**Choice of the thickness of a film with (110) faces for a wanted surface energy in InN (zinc blende)**

The surface energy of InN (zinc blende) is to be brought to 1.260 J/m², within 0.006 J/m². The required thickness of a film with (110) faces is found by runs with PBE, done in CP2K. Calculations can be carried out at 3.6, 7.1, 10.7 and 14.3 Å, and at no other settings.

The starting point is 10.7 Å. There, 1.277 J/m² is found.

Too high a value is obtained. One run does not show the direction. A second run is therefore made at 7.1 Å, with 1.263 J/m². The tolerance is met, so no further runs are needed.